The question here is which of 16 crystals of space group C2 has a minimum direct gap of 3.831 eV, within 0.100 eV. The minimum direct gap is calculated one candidate at a time with PBE in Quantum ESPRESSO 7.5.

The table below gives the formation energy of the candidates, as obtained in earlier calculations.

| candidate | formation energy (eV/atom) |
|---|---|
| CdHg5S6 | -0.21 |
| ZnHg2Te3 | -0.17 |
| LaScNb2O8 | -3.04 |
| KLiTaNbO6 | -2.57 |
| LaScSi2O7 | -3.15 |
| Si3Pb2C5 | 0.48 |
| LiTaNbAgO6 | -2.25 |
| Zr3Hf3Si2O16 | -3.22 |
| RbKBi2O4 | -1.35 |
| Si3SnO8 | -2.41 |
| Ga4N3F3 | -1.06 |
| Ge4Se5S3 | -0.28 |
| Al2B3P5 | -0.33 |
| Lu2TaNbO8 | -3.23 |
| Na4SiCO6 | -1.89 |
| K2Hg3Ge2Se8 | -0.51 |

Earlier results for crystals of space group C2 show that those with a higher formation energy mostly have a smaller minimum direct gap. This guides the choice of the next candidate.

1. We start with RbKBi2O4, which gives 2.046 eV.
2. The result lies below the target. We therefore move to a lower formation energy and calculate Lu2TaNbO8 (-3.23 eV/atom), which yields 3.824 eV.

This crystal is the one sought, and the search ends with two runs in total.